# A screen of films that contain manganese for a chosen net spin moment per atom

The task is to find, among 17 films that contain manganese, a crystal with a net spin moment per atom of 1.44 μB within 0.05 μB. We calculate one candidate after another with LDA, using CP2K 2026.2. We first relax all structures with PBEsol and then carry out the calculations on them.

From earlier calculations, I already know the density of states near the Fermi level of every candidate:

| candidate | crystal structure | film | DOS within 0.2 eV of the Fermi level (states/eV per atom) |
|---|---|---|---|
| Mn2Fe3(100) | C2/m | 5.7 Å | 1.446 |
| Mn2CoNi(110) | P4/mmm | 6.1 Å | 1.118 |
| Mn2CuSn(100) | Ama2 | 4.3 Å | 1.006 |
| MnGa(110) | P4/mmm | 7.6 Å | 0.823 |
| MnZn(110) | CsCl type | 8.3 Å | 0.922 |
| Mn2ZnAl(110) | P4/mmm | 5.7 Å | 0.816 |
| MgMn2GaGe2(100) | – | 8 Å, Ga at the surface | 0.539 |
| MnCo2Si(110) | Heusler | 5.9 Å | 0.856 |
| MnNi2Sb(110) | Heusler | 6.3 Å | 0.709 |
| MnNi3(111) | Cu3Au type | 8.1 Å | 1.122 |
| LaMn2Si2(101) | I4/mmm | 11.1 Å | 0.789 |
| MnAlCdCu(110) | P4mm | 8.0 Å | 0.573 |
| MnGe(001) | P2_13 | 9.4 Å | 0.698 |
| CaMn2Ge2(100) | I4/mmm | 5.9 Å | 0.777 |
| MnAlGe(100) | P4/nmm | 3.9 Å | 0.891 |
| MnNi2Ge(110) | Heusler | 6.1 Å | 0.553 |
| MnFeGe2(100) | P2_1 | 4.6 Å | 0.718 |

Earlier results show a trend for films that contain manganese. When their density of states near the Fermi level is higher, their net spin moment per atom is mostly larger as well, so I let this guide the choice.

The search opens with MnFeGe2(100), which gives 1.22 μB. This is below the target, so we pick a crystal with a higher density of states near the Fermi level next: MnGa(110), with a density of states near the Fermi level of 0.823 states/eV per atom. It gives 1.45 μB. The result falls within the tolerance, so this is the crystal the search is after.